## Looking among crystals that contain aluminium for one with the wanted band gap

Using rSCAN in VASP, the band gap of 13 crystals that contain aluminium is calculated one at a time until one comes to 2.67 eV, within 0.10 eV. I should mention that the geometries were relaxed with PBE before these calculations were done.

We already know the mean atomic mass of all the candidates. They are listed here:

```json
[
  {"candidate": "AlGa2SbAs2 (Imm2)", "mean atomic mass (u)": 73},
  {"candidate": "AlGa2As2P (Imm2)", "mean atomic mass (u)": 58},
  {"candidate": "AlTlH4 (I-4m2)", "mean atomic mass (u)": 39},
  {"candidate": "AlIn4N5 (R-3m)", "mean atomic mass (u)": 56},
  {"candidate": "Zn3AlGa2Tl3O12 (Cm)", "mean atomic mass (u)": 56},
  {"candidate": "Al2CO (R3m)", "mean atomic mass (u)": 20},
  {"candidate": "ScAlBi2 (R-3m)", "mean atomic mass (u)": 122},
  {"candidate": "AlBN2 (R3m)", "mean atomic mass (u)": 16},
  {"candidate": "Al3GaB2N6 (P3m1)", "mean atomic mass (u)": 21},
  {"candidate": "YAlGe (Cmcm)", "mean atomic mass (u)": 63},
  {"candidate": "BaHfAl2O6 (P4/mmm)", "mean atomic mass (u)": 47},
  {"candidate": "Al2Ga3Sb3P2 (R3m)", "mean atomic mass (u)": 69},
  {"candidate": "Al2In3BiAs4 (R3m)", "mean atomic mass (u)": 91}
]
```

In earlier results for crystals that contain aluminium, the ones with a higher mean atomic mass were mostly the ones whose band gap was smaller, and that guided the order of the search.

The first calculation, for Al2In3BiAs4, gave 0.00 eV.

The value is too low, so the next choice was AlTlH4, whose mean atomic mass is lower at 39 u. It came out at 2.71 eV.

That matches the target of 2.67 eV within the tolerance, so this is the crystal I was looking for. It took two runs to find it.